At which biaxial strain in the (001) plane does the density of GeSnO4 (P2_1/c) come to 6.645 g/cm³, within 0.006 g/cm³? The following runs with PET-MAD-S 1.6 in UPET settle this. In this workflow the setting can take the values -0.5, 0, +0.5 and +1 % and nothing in between.

Our first setting is +1 %. The result is 6.560 g/cm³. The next run uses 0 %. It was chosen because the value so far is too low and because stretching a crystal usually lowers its density. The result is 6.645 g/cm³. That is close enough to 6.645 g/cm³ to fall within the tolerance, and the search stops after two runs.